The goal is an effective electron mass of 0.211 mₑ, within 0.030 mₑ. There are 13 crystals that contain cadmium to choose from, and each is calculated with WC in SIESTA 5.4.2 only when needed. Before these calculations, the structures had been relaxed with another method, PBE. Earlier calculations give the minimum direct gap of each candidate, listed in the table below.

```
candidate	structure	minimum direct gap (eV)
Cd4PbSe5	Imm2	1.36
MgZn2CdO4	P3m1	0.49
ZnCdC2O6	R-3	4.02
Mn2CdO4	Fddd	0.90
MgCd2Te2Se	P3m1	0.79
Cd2SiSnN4	Pc	0.61
Li2Nb2CdO7	I4/mmm	2.11
AlInCdO4	R3m	0.96
Zn2CdSeS2	P3m1	0.57
Mg2ZnCdO4	Cm	1.12
CaCdC2O6	R-3	3.97
MgCdC2O6	R-3	4.24
Zn2Ga2CdGeO8	Cm	0.64
```

The choice is guided by earlier results for crystals that contain cadmium, where a larger effective electron mass is mostly found together with a larger minimum direct gap. First, Zn2CdSeS2 is calculated, giving 0.108 mₑ. The result is too low, so the search moves to a larger minimum direct gap. For AlInCdO4, with 0.96 eV, the value is 0.198 mₑ. This crystal matches the target of 0.211 mₑ within the tolerance, so it is the one we were looking for.